Task: find the strain along a shortest lattice vector under uniaxial stress that brings the band gap of In6TeS5 (single layer) to 1.75 eV (tolerance 0.01 eV). Method: PBEsol, program: GPAW. Admissible settings: -1.5, -0.75, 0, +0.75 and +1.5 %. No intermediate values can be computed.

The first run, at 0 %, gives 1.86 eV. Since the value exceeds the target and one run gives no direction, the next run is at +1.5 %. The result is 1.75 eV. The result lies within the tolerance, and the search stops here, after two runs.